The shear strain between [100] and [001] required for a given mean nearest-neighbour distance of LaRhSi3 (I4mm)

The question considered here is at which shear strain between [100] and [001] the mean nearest-neighbour distance of LaRhSi3 (I4mm) reaches 2.5212 Å, to within 0.0009 Å. It is answered by calculations with PET-MAD-S 1.6 in UPET 0.3.1. The available settings are restricted to 0, +1.2, +2.4 and +3.6 %, and no intermediate values can be computed.

Starting at 0 %, one obtains 2.5288 Å. A value that is too high at the extreme setting used first confines the search to one side. Accordingly, the next run is made at +1.2 % and gives 2.5256 Å. According to a straight line through the last two points, the target lies at about +2.8 %. Of the available settings, +2.4 % is nearest. It yields 2.5228 Å. A linear estimate from the last two results places the target near +3.1 %. The run is therefore made at +3.6 %, the closest setting available, and yields 2.5182 Å. For the neighbouring settings +2.4 % and +3.6 %, the results lie on either side of the target of 2.5212 Å. Neither is close enough to it. A linear estimate puts the target at about +2.8 %, and the closest of the available settings is +2.4 %, which gives 2.5228 Å.